Finding the thickness of a film with (11-20) faces that gives Li2HCl (R-3m) a chosen minimum direct gap

Here the thickness of a film with (11-20) faces serves as the setting to be tuned. The goal is a minimum direct gap of 3.64 eV for Li2HCl (R-3m), within 0.02 eV, as calculated with PBEsol in GPAW with local orbitals. The structures were not relaxed at the level used here. They were relaxed beforehand with r2SCAN. Each calculation must use one of the settings 5, 8.3, 11.6 and 15 Å. Settings outside this list are not available.

Starting at 5 Å, the calculation returns 3.31 eV.

The first run was made at an extreme setting. Its result was too low. This left only the settings on one side as candidates. The next choice was 8.3 Å, which gave 3.46 eV.

The last step went the right way but not far enough. The next run is at 15 Å, further on. It gives 3.70 eV.

The runs at 8.3 Å and 15 Å enclose the target. The intermediate setting 11.6 Å gives 3.63 eV.

The target was 3.64 eV, and this result lies within the tolerance. The search therefore ends.